Among 11 crystals that contain oxygen, one with a maximum zone-centre phonon frequency without LO shift of 690.43 cm⁻¹ ± 7.00 cm⁻¹ is sought. Each candidate is calculated in turn, using PBEsol in the unnamed code. The mean nearest-neighbour distance of each candidate is known from earlier calculations:

| candidate | mean nearest-neighbour distance (Å) |
|---|---|
| SrHfO3 (cubic perovskite) | 2.223 |
| LuAl2GaO6 (Cm) | 1.849 |
| ZrNb2Pb3O9 (Cm) | 2.132 |
| TaNbAl2O8 (Cm) | 1.863 |
| LaMg2TaO6 (C2/m) | 2.007 |
| NbTlO4 (P2/c) | 1.965 |
| TiV3O8 (C2/m) | 1.903 |
| Sr2ScBiO6 (R-3) | 2.165 |
| TaVCO (P-6m2) | 2.043 |
| Cu6SiO8 (F-43m) | 1.812 |
| Ca2LaNbO6 (Fm-3m) | 2.208 |

Guide for the choice: in earlier results on crystals that contain oxygen, those with a larger mean nearest-neighbour distance mostly had a lower maximum zone-centre phonon frequency without LO shift.

The search begins with Cu6SiO8, which gives 819.54 cm⁻¹. Above target. TaVCO, whose mean nearest-neighbour distance is larger at 2.043 Å, gives 691.77 cm⁻¹. This crystal satisfies the search for 690.43 cm⁻¹. Total: two runs.